**Finding the biaxial strain in the (001) plane that gives Ta6NbC7 (Immm) a target mean nearest-neighbour distance**

Question: at which biaxial strain in the (001) plane does the mean nearest-neighbour distance of Ta6NbC7 (Immm) reach 2.2211 Å, within 0.0010 Å? Calculations with r2SCAN in the unnamed plane-wave code answer it. Runs are available only at -1, -0.5, 0, +0.5 and +1 %.

Run 1 at -1 % gives 2.2124 Å. The value so far is too low. Since stretching a crystal usually moves its atoms apart, the next setting is -0.5 %. It gives 2.2207 Å. That is close enough to 2.2211 Å. Search done after two runs.